**Screening crystals of space group P4mm for a target elastic constant C33**

The search looks among 9 crystals of space group P4mm for one with an elastic constant C33 of 213.38 GPa, to within 2.00 GPa. Candidates are calculated one after the other with MEAM in LAMMPS. The table below lists the mean nearest-neighbour distance of every candidate, taken from earlier calculations.

<table>
<tr><th>candidate</th><th>mean nearest-neighbour distance (Å)</th></tr>
<tr><td>MnFeCo3Ni3</td><td>2.494</td></tr>
<tr><td>Fe3Co3Ni4</td><td>2.481</td></tr>
<tr><td>CrFeNi2</td><td>2.499</td></tr>
<tr><td>MnFeNi2</td><td>2.504</td></tr>
<tr><td>MnFe2Co</td><td>2.448</td></tr>
<tr><td>FeCoNi2</td><td>2.469</td></tr>
<tr><td>Fe4CoNi3</td><td>2.485</td></tr>
<tr><td>Mn3Co3Ni4</td><td>2.506</td></tr>
<tr><td>Ti5Co11</td><td>2.507</td></tr>
</table>

The choice is guided by a trend seen in earlier results for crystals of space group P4mm: those with a larger mean nearest-neighbour distance mostly show a lower elastic constant C33. First, FeCoNi2 is calculated. Its elastic constant C33 is 274.81 GPa. That is too high, so a crystal with a larger mean nearest-neighbour distance comes next: Ti5Co11, whose mean nearest-neighbour distance is 2.507 Å. It gives 213.48 GPa. Since the value is within the tolerance, this crystal is the answer, and no further crystals need to be checked.